Target: a strain normal to the plane of -1.00 % ± 0.10 % for CsGeCl3 (R3m). Setting varied: biaxial strain in the (0001) plane. Method: SevenNet-l3i5 in SevenNet 0.13.0. Runs are available only at -1.5, -0.75, +0.75 and +1.5 %.

The search starts at -0.75 %, where the value is 0.57 %. Because a crystal that is stretched in a plane usually gets thinner across it, a value that is too high calls for a move toward +0.75 %. That run gives -0.54 %. The last two results, joined by a straight line, point to about +1.37 %. We run the nearest available setting, +1.5 %, and obtain -1.04 %. The result matches the target of -1.00 % within the tolerance, so the search stops after three runs.